For SnO2 (rutile), the question is which share of O replaced by P brings the distance to the site's neighbours to 2.371 Å, within 0.008 Å. This is answered by calculations with MACE-MPA-0 in MACE 0.3.16. Runs are limited to 0, 3.12, 6.25 and 12.5 %, and no intermediate settings are available.

We begin at 6.25 %, which gives 2.349 Å.

This is too low, and a single run does not show which way to go, so a second run is made at 3.12 %. It gives 2.335 Å.

Drawing a straight line through the two most recent points gives about 11.2 % for the target. The closest setting we can use is 12.5 %, and it yields 2.391 Å.

The target of 2.371 Å falls between the results obtained for 6.25 % and 12.5 %, two adjacent settings, and both miss it by more than the tolerance. The search therefore ends with 12.5 % as the closest setting, at 2.391 Å. A straight line through the two results reaches the target near 9.5 %.